The question here is which of 12 crystals of space group Cm reaches a band gap of 2.138 eV, give or take 0.090 eV. We calculated the band gap one candidate at a time, using PBEsol in ABINIT. The table below lists the mean atomic mass of each candidate, which we already know.

| candidate | mean atomic mass (u) |
|---|---|
| Sc3Al2GaN6 | 28.5 |
| In3AuSn | 132.0 |
| Al4SbAs2P | 51.3 |
| Tl2Bi2Te3Se | 161.1 |
| Al4GaSb5 | 78.6 |
| Cd2TeSe | 107.8 |
| Cd4Te3Se | 113.9 |
| AlGa5N6 | 38.3 |
| AlIn3As2P2 | 72.9 |
| Sn2Bi2Te4Se | 138.3 |
| CsRb3Se6 | 86.3 |
| GaInAs2 | 83.6 |

Previous results for crystals of space group Cm suggest that the mean atomic mass and the band gap tend to move in opposite directions: a higher mean atomic mass mostly means a smaller band gap. We let this guide our choice.

We started with Al4SbAs2P, which gives 0.800 eV.

That falls short of the target. Moving to a lower mean atomic mass, we tried Sc3Al2GaN6 at 28.5 u, which gives 2.134 eV.

This matches 2.138 eV within the tolerance, so the search is over.